### Target bulk modulus among crystals of space group P4mm that contain rhodium

Search over 10 crystals of space group P4mm that contain rhodium for a bulk modulus of 189 GPa within 3 GPa. Method: PBEsol in the unnamed plane-wave code, one candidate per run. Formation energy for each candidate, from earlier calculations:

```json
[
  {"candidate": "TaCuRhRu", "formation energy (eV/atom)": -0.2766},
  {"candidate": "TiCo3Rh3Mo", "formation energy (eV/atom)": -0.3247},
  {"candidate": "NbAlCuRh", "formation energy (eV/atom)": -0.4526},
  {"candidate": "HfAlCoRh", "formation energy (eV/atom)": -0.7146},
  {"candidate": "NbCuRhRu", "formation energy (eV/atom)": -0.2000},
  {"candidate": "AlRhRuMo", "formation energy (eV/atom)": -0.4688},
  {"candidate": "PtRhMo2", "formation energy (eV/atom)": -0.1716},
  {"candidate": "TiAlCuRh", "formation energy (eV/atom)": -0.5667},
  {"candidate": "NbAlRhW", "formation energy (eV/atom)": -0.2609},
  {"candidate": "Al3NiRhIr", "formation energy (eV/atom)": -0.8862}
]
```

Among crystals of space group P4mm that contain rhodium, a higher formation energy has mostly gone with a higher bulk modulus in earlier results, and the choice follows this.

For TaCuRhRu, tried first, the bulk modulus comes out at 254 GPa. Too high. Next is HfAlCoRh, whose formation energy is lower (-0.7146 eV/atom). Result: 190 GPa. The result meets 189 GPa within the tolerance, and this crystal is the one looked for.